We want to find the biaxial strain in the (10-10) plane at which GaInN2 (P3m1) has a volume per atom of 13.564 Å³, to within 0.020 Å³, using PBEsol calculations in VASP 6.6.1. Calculations are available only at the following settings: -1, 0, +1 and +2 %.

At 0 %, the first run gives 13.397 Å³. The value so far is too low. Since stretching a crystal usually gives it more volume, the next setting to try is +2 %, which gives 13.726 Å³. A straight line through the last two runs reaches the target at about +1.0 %. The nearest available setting is +1 %, which gives 13.560 Å³. That is close enough to the target of 13.564 Å³, and the search stops.